Search over biaxial strain in the (111) plane for a target volume per atom of WO3 (ReO3 type)

At which biaxial strain in the (111) plane does the volume per atom of WO3 (ReO3 type) reach 13.856 Å³, within 0.020 Å³? Calculations with PET-OMAD-S in UPET are used to find it. Calculations are limited to -1.6, -0.8, 0, +0.8 and +1.6 %.

A first calculation at 0 % yields 13.781 Å³.

Because stretching a crystal usually gives it more volume, a value that is too low calls for a move toward +0.8 %. That run gives 13.870 Å³. That meets the target of 13.856 Å³. Search complete.